Among 8 crystals that contain platinum, I searched for one with an elastic constant C44 of 137.86 GPa, within 4.00 GPa. The calculations used MACE-MPA-0 in MACE 0.3.16, one candidate per run.

From earlier calculations we have the formation energy for each candidate:

```json
[
  {"candidate": "Mg2ZnPt3", "structure": "R-3m", "formation energy (eV/atom)": -0.6660},
  {"candidate": "Co2NiPt", "structure": "P4/mmm", "formation energy (eV/atom)": -0.0563},
  {"candidate": "Al2NiPtRu", "structure": "I4mm", "formation energy (eV/atom)": -0.3689},
  {"candidate": "Fe2Ni3Pt", "structure": "P4/mmm", "formation energy (eV/atom)": -0.0558},
  {"candidate": "Mn5Co3NiPt", "structure": "P4mm", "formation energy (eV/atom)": -0.1168},
  {"candidate": "MnGaFePt", "structure": "F-43m", "formation energy (eV/atom)": -0.3034},
  {"candidate": "SmNiPtSi2", "structure": "I4mm", "formation energy (eV/atom)": -0.8702},
  {"candidate": "Cd2Pt", "structure": "antifluorite", "formation energy (eV/atom)": -0.2439}
]
```

Earlier results for crystals that contain platinum show that those with a higher formation energy mostly have a higher elastic constant C44. I used that to choose among the candidates. I started with SmNiPtSi2, which gives 52.78 GPa. The value is too low. Next came MnGaFePt, with a higher formation energy of -0.3034 eV/atom. That gives 106.18 GPa. The result is below the target. I moved to a crystal with a higher formation energy, Mn5Co3NiPt with -0.1168 eV/atom. It comes out at 130.26 GPa. A straight line through the last two results puts the target at a formation energy of about -0.0579 eV/atom. Co2NiPt comes nearest among those left, at -0.0563 eV/atom. It gives 139.53 GPa. So this is the crystal that meets 137.86 GPa.